Looking for the pressure that gives Rb2BrF (P4/mbm) the wanted volume per atom

This search looks for the pressure that brings the volume per atom of Rb2BrF (P4/mbm) to 27.025 Å³ (tolerance 0.400 Å³). Calculations use PBE in CP2K. The available settings are limited to 0, 2, 4 and 8 GPa, and the answer must be sought among these.

At 8 GPa the first run comes out at 24.435 Å³. The value so far is too low. Since pressure lowers the volume per atom, the next run uses 4 GPa, which gives 27.104 Å³. That matches 27.025 Å³ within the tolerance. Search finished.